We search for the thickness of a film with (10-10) faces that brings the minimum direct gap of CdS (wurtzite) to 1.44 eV within 0.03 eV, using PBE in GPAW. Runs are available at 3.6, 7.3, 10.9 and 14.6 Å and at no other setting.

The first run, at 7.3 Å, gives 1.60 eV.

Since the value exceeds the target and one run gives no direction, we add a run at 14.6 Å. It returns 1.35 eV.

Since the results at 7.3 Å and 14.6 Å bracket the target, the next run uses 10.9 Å, which lies between them, and yields 1.44 eV.

With this the search reaches 1.44 eV within the tolerance and stops.